SiGe (P1) and the pressure needed for a target lattice parameter a

We look for the pressure that brings the lattice parameter a of SiGe (P1) to 5.668 Å, within 0.010 Å, using AM05 calculations in SIESTA. We can compute the crystal only at 0, 2.5, 5 and 10 GPa.

A first calculation at 0 GPa yields 5.753 Å.

So far the result is too high, and physics points the way: pressure usually shortens the lattice parameters. The search therefore tries 2.5 GPa and obtains 5.673 Å.

That meets the target of 5.668 Å within the tolerance, so no further runs are needed.